**Finding a crystal with a wanted minimum direct gap among crystals of space group I4/mmm**

Using GPAW with rSCAN, the minimum direct gap is calculated for one candidate at a time, to find which of 8 crystals of space group I4/mmm has a value of 2.65 eV, within 0.10 eV.

From previous calculations, the mean nearest-neighbour distance is known for all of the candidates. These values are collected in the table.

```
candidate  mean nearest-neighbour distance (Å)
BaC2                                      1.84
Cu2PbS2                                   2.54
BaCu2S2                                   2.57
Li2CN2                                    1.56
CaCu2S2                                   2.52
SrCu2S2                                   2.54
SrC2                                      1.76
MgC2                                      1.56
```

Among crystals of space group I4/mmm, the minimum direct gap has mostly been found to decrease as the mean nearest-neighbour distance becomes larger in earlier results, so this helped decide which candidate to try next.

Starting with Li2CN2, the minimum direct gap comes out as 4.02 eV. This is too high, so the next candidate has a larger mean nearest-neighbour distance: BaC2, with 1.84 Å. It gives 2.58 eV. This result is close enough to the target of 2.65 eV, so the search ends with this crystal after two runs.